The exercise asked at which pressure the minimum direct gap of BeSO4 (I-4) reached 7.3 eV, within 0.1 eV. Calculations with revPBE in GPAW were used to answer it. Before these calculations, the crystal structures had been relaxed with PBE. Runs could be carried out only at 0, 2, 4, 6 and 8 GPa, so the search was restricted to these settings.

The search started with a run at 6 GPa, which gave 7.9 eV. The value was too high. Since one run could not tell us the direction, we tried 4 GPa next and obtained 7.8 eV. That step moved in the right direction but fell short, so we went on to 2 GPa and obtained 7.5 eV. A straight line through the last two runs reached the target at about 0.7 GPa. The nearest available setting was 0 GPa, which gave 7.3 eV. The value was within the tolerance of the target, which ended the search.